## Searching films with (110) faces that contain nitrogen for a chosen minimum direct gap

The aim was to find, among 14 films with (110) faces that contain nitrogen, one whose minimum direct gap is 2.8 eV to within 0.1 eV, calculating candidates one after another with PBEsol in the unnamed plane-wave code.

The table below lists the mean nearest-neighbour distance of each candidate, as known from earlier calculations.

| candidate | crystal structure | film | mean nearest-neighbour distance (Å) |
|---|---|---|---|
| NaPN2(110) | I-42d | 7.0 Å | 1.792 |
| YScInN3(110) | I4mm | 7.0 Å | 2.234 |
| YSc4GaN6(110) | – | 9 Å, Ga at the surface | 2.157 |
| Mg2SbN3(110) | Cmc2_1 | 5.1 Å | 1.972 |
| ScGa2N3(110) | – | 10 Å, Sc at the surface | 1.951 |
| Cd2Ge2As3N(110) | – | 8 Å, N at the surface | 2.211 |
| Sc4InN5(110) | C2/m | 12.1 Å | 2.112 |
| YSc2N3(110) | I4/mmm | 4.6 Å | 2.152 |
| Ba3ZnN2O(110) | P4/mmm | 11.5 Å | 2.240 |
| ScN(110) | zinc blende | 6.8 Å | 2.024 |
| AlN(110) | zinc blende | 15.5 Å | 1.866 |
| Si2N2O(110) | Cmc2_1 | 14.1 Å | 1.659 |
| Al3P2N(110) | – | 12 Å, N at the surface | 2.139 |
| YSc4AlN6(110) | – | 9 Å, Al at the surface | 2.113 |

For films with (110) faces that contain nitrogen, earlier results show a smaller minimum direct gap mostly where the mean nearest-neighbour distance is larger, so this trend guides the search. For Mg2SbN3(110), the first candidate, the minimum direct gap is 0.8 eV. As this falls short of the target, we moved to Si2N2O(110), a crystal with a smaller mean nearest-neighbour distance (1.659 Å), which gives 3.9 eV. The last two results, taken on a straight line, call for a mean nearest-neighbour distance near 1.770 Å, and the best match remaining, NaPN2(110) with 1.792 Å, gives 3.0 eV. Joining the last two results by a straight line suggests a mean nearest-neighbour distance of roughly 1.822 Å. The closest remaining candidate is AlN(110), at 1.866 Å, which yields 2.8 eV. This lies within the tolerance around the target of 2.8 eV, so this crystal is the one sought, found after four runs.